Determination of the biaxial strain in the (001) plane that gave CoSi2 (fluorite) the wanted volume per atom

For CoSi2 (fluorite), the biaxial strain in the (001) plane was sought at which the volume per atom equalled 12.828 Å³ to within 0.010 Å³. All runs used SevenNet-0 in SevenNet 0.13.0. Runs were restricted to -3, -1.5, 0, +1.5 and +3 %.

The search started at 0 %, which gave 12.854 Å³.
It was known that stretching a crystal usually gives it more volume. As the current value was too high, the search moved to -3 %, which gave 12.783 Å³.
A straight line through the last two runs reached the target at about -1.1 %. The nearest available setting was -1.5 %, which gave 12.822 Å³.
The result met the target of 12.828 Å³ within the tolerance, so no further runs were made.